The Fermi velocity of CuSnO2 (P4mm) as a function of strain along [100] under uniaxial stress: locating the target

The question for CuSnO2 (P4mm) is at which strain along [100] under uniaxial stress its Fermi velocity reaches 3.50 ×10⁵ m/s, within 0.02 ×10⁵ m/s. We are answering it with PBE+D3(BJ) calculations in VASP. Runs are only possible at -3, -1.5, 0, +1.5 and +3 %.

First up is the run at 0 %, which gives 3.38 ×10⁵ m/s. Since the value is too low and one run can't show the direction, we checked +3 % as well, which gives 3.17 ×10⁵ m/s. From the last two points, a straight line hits the target at roughly -1.7 %. The closest setting on offer is -1.5 %, with a result of 3.46 ×10⁵ m/s. That step went the right way but not far enough, so we moved on to -3 %. It gives 3.51 ×10⁵ m/s. That is within the tolerance, so the search ends here after four runs. By interpolation between the runs, exactly 3.50 ×10⁵ m/s lies at about -2.70 %.